The work function of films that contain germanium: a search for a target value

Which of 13 films that contain germanium has a work function of 4.060 eV, within 0.040 eV? To find out, the work function is calculated for one candidate at a time with PBE in GPAW. The mean nearest-neighbour distance of every candidate is already known from earlier calculations, as the following table shows.

```
candidate            crystal structure                    film  mean nearest-neighbour distance (Å)
SiGe2C3(010)                        Cm                   8.0 Å                               1.7306
MnGeSn(100)                     P4/nmm                   6.5 Å                               2.5743
CuAuGe2(10-10)                   P-3m1                   3.4 Å                               2.4661
AlGeAsSe(110)                   P4/mmm                   8.2 Å                               2.6444
NiGe(010)                         Pnma                   3.5 Å                               2.3902
WMoSi2Ge2(010)                    Amm2                   9.3 Å                               2.5577
HfPtGe2(010)                    Pmn2_1                  11.7 Å                               2.6313
LaRhGe3(100)                      I4mm                   6.7 Å                               2.5997
ScVGe4(110)                       F222                   8.8 Å                               2.5748
PdIrGe(100)                     P4/nmm                   3.9 Å                               2.5187
Fe2SiGe(001)                      P2_1                  13.8 Å                               2.3319
Ta5Nb5Si3Ge2(11-20)                  –  8 Å, Ge at the surface                               2.5141
GeSiC2(110)                     P4/mmm                   8.5 Å                               2.0623
```

The choice of candidates is guided by what earlier results show for films that contain germanium, namely that those with a larger mean nearest-neighbour distance mostly have a smaller work function.

We start with HfPtGe2(010), for which the calculation gives 3.844 eV. Since the value lies below the target, we turn to a crystal with a smaller mean nearest-neighbour distance, namely Ta5Nb5Si3Ge2(11-20) with 2.5141 Å, and obtain 4.205 eV. If the last two results are joined by a straight line, the target falls at a mean nearest-neighbour distance of about 2.5612 Å. The nearest candidate still available is WMoSi2Ge2(010), at 2.5577 Å, with a result of 4.321 eV. The calculation for WMoSi2Ge2(010) goes against the rule of thumb, since the result moved away from the target. Other factors besides the mean nearest-neighbour distance matter, but we continue the search. Because the last value is too high, the next candidate should have a larger mean nearest-neighbour distance. LaRhGe3(100), at 2.5997 Å, is chosen and yields 3.927 eV. Because the last value is too low, the next candidate should have a smaller mean nearest-neighbour distance. MnGeSn(100), at 2.5743 Å, is chosen and yields 4.398 eV. That result is too high, so a crystal with a larger mean nearest-neighbour distance comes next: ScVGe4(110), whose mean nearest-neighbour distance is 2.5748 Å. It gives 4.054 eV. This is within the tolerance around the target of 4.060 eV, so the crystal sought has been found.